Screening the formation energy of crystals of space group Cc that contain nitrogen

Which of 8 crystals of space group Cc that contain nitrogen reaches a formation energy of −0.492 eV/atom, to within 0.040 eV/atom? Candidates are calculated in turn with SevenNet-0+D3(BJ) in SevenNet 0.13.0.

The table below lists the mean nearest-neighbour distance of every candidate, taken from earlier calculations.

```
candidate  mean nearest-neighbour distance (Å)
SiSnN2O                                  1.742
ScAlGaN3                                 1.932
SiGeN2O                                  1.700
ZrSiN2O                                  1.736
AlGaInN3                                 1.947
HfSiN2O                                  1.725
TiSiN2O                                  1.712
AlGaSbN3                                 1.908
```

Earlier results for crystals of space group Cc that contain nitrogen show that those with a larger mean nearest-neighbour distance mostly have a higher formation energy, and this guides the choice of candidates.

The search opens with SiGeN2O, at −1.202 eV/atom. This is too low, so a crystal with a larger mean nearest-neighbour distance is next: AlGaSbN3, with 1.908 Å. It gives −0.478 eV/atom. The search therefore ends here, with this crystal as the one sought.